Search among crystals that contain tin for a target band gap

Target: a band gap of 1.8 eV (within 0.1 eV) among 10 crystals that contain tin. Candidates are calculated one at a time with PBE+D3(BJ) using GPAW 26.7.0. The geometries were relaxed with r2SCAN+D3(BJ) prior to these calculations.

The mean atomic mass is already known for each candidate:

\begin{tabular}{lrr}
\hline
candidate & structure & mean atomic mass (u) \\
\hline
SnS2 & Fd-3m & 61 \\
SnO2 & P6\_3mc & 50 \\
SnS2 & P6\_3mc & 61 \\
SnCl4 & P2/c & 52 \\
SnS2 & I-42d & 61 \\
SnSe2 & P6\_3mc & 92 \\
SnTe2 & P6\_3mc & 125 \\
Sn2SeS3 & C2/m & 69 \\
ZnCdSn2O4 & Pmm2 & 60 \\
SnS2 & CdI2 type & 61 \\
\hline
\end{tabular}

In earlier results for crystals that contain tin, those whose mean atomic mass is higher mostly have a smaller band gap. The selection follows this rule, restricted to crystals that contain tin.

A first calculation for SnS2 (P6_3mc) yields 1.2 eV. Below target, so a lower mean atomic mass is needed. SnO2, at 50 u, gives 1.7 eV. This crystal is the one sought, and the search ends after two runs.